### Adjustment of the strain normal to the plane of MnCo4Ni3 (P-4m2) by variation of biaxial strain in the (100) plane

At which biaxial strain in the (100) plane does MnCo4Ni3 (P-4m2) attain a strain normal to the plane of 1.671 %, within 0.300 %? The question was addressed by a series of PBEsol calculations in VASP. Runs can be carried out at -3, -1.5, +1.5 and +3 % and at no other settings.

An initial calculation at +3 % resulted in -3.568 %. It is known that a crystal that is stretched in a plane usually gets thinner across it. Because the current value is too low, -1.5 % was chosen next, and it yielded 1.656 %. This is within the tolerance of the target, and the search was ended after two runs.